## Searching among crystals of space group Cm for a chosen volume per atom

Calculations with r2SCAN, run in VASP, are used here to find which of 14 crystals of space group Cm has a volume per atom of 9.248 Å³, within a tolerance of 0.900 Å³, testing one candidate at a time. The following table shows the mean atomic mass of each candidate, a property available before the search begins.

| candidate | mean atomic mass (u) |
|---|---|
| Al2Ga2InN5 | 37.8 |
| Al5GaP6 | 32.5 |
| CdCu2SnTeSe3 | 90.3 |
| NaLiTaNbSe6 | 77.8 |
| Hg4Te2SeS | 146.1 |
| Pt3IrSi4 | 111.2 |
| Ga5In3As8 | 80.8 |
| ScGe2SbTe5 | 105.6 |
| AlBPN | 20.7 |
| MgSiGeSnN4 | 37.5 |
| Al3BN4 | 18.5 |
| Ta4Nb2C3 | 105.1 |
| AlGa2B3N6 | 23.6 |
| Sn8Pb2Te5Se5 | 119.8 |

Previous results for crystals of space group Cm point to a pattern. Those with a higher mean atomic mass tend to have a larger volume per atom, and this pattern steers the search. The first candidate is ScGe2SbTe5, whose volume per atom comes out at 30.868 Å³. This is too high, so the next candidate should have a lower mean atomic mass: Al3BN4, with 18.5 u. It gives 9.204 Å³. This result is within the tolerance, and so this crystal is the answer to the search.